This memo describes a search for the biaxial strain in the (100) plane at which Zn2TeSe (P-4m2) has a strain normal to the plane of -0.38 %, with a tolerance of 0.07 %. The calculations use PET-MAD-S 1.6 in UPET. Calculations are available only at the following settings: -1, -0.5, +0.5 and +1 %.

A first calculation at +1 % yields -0.65 %.

With the result too low, the next setting is chosen on the side indicated by physics: a crystal that is stretched in a plane usually gets thinner across it. The run at +0.5 % returns -0.33 %.

This is within the tolerance of the target, and the search ends.

By interpolation between the runs, a value of exactly -0.38 % corresponds to about +0.578 %.